For Ga2In2Se3S (P3m1), a band gap of 0.828 eV is wanted, with a tolerance of 0.030 eV. The biaxial strain in the (0001) plane is changed from run to run, and the band gap is calculated each time with vdW-DF in SIESTA. The crystal structures used here had been relaxed beforehand with a different method, PBE+D3(BJ). The choice of settings is limited, since a run can be set up only at -3, -2, -1 and 0 %.

First, the calculation is run at 0 %, giving 0.662 eV.

The search was started at an extreme setting, and the result came out too low. Only one direction is left open. With −2 %, the next run yields 1.024 eV.

By a linear estimate through the last two points, about −0.9 % would be needed. The run is therefore made at −1 %, the nearest available setting, and gives 0.840 eV.

The difference from the target, 0.828 eV, is now within the tolerance, so the search can be ended.

The runs are collected in the following table in the order in which they were carried out.

| strain (%) | band gap (eV) |
|---|---|
| 0 | 0.662 |
| −2 | 1.024 |
| −1 | 0.840 |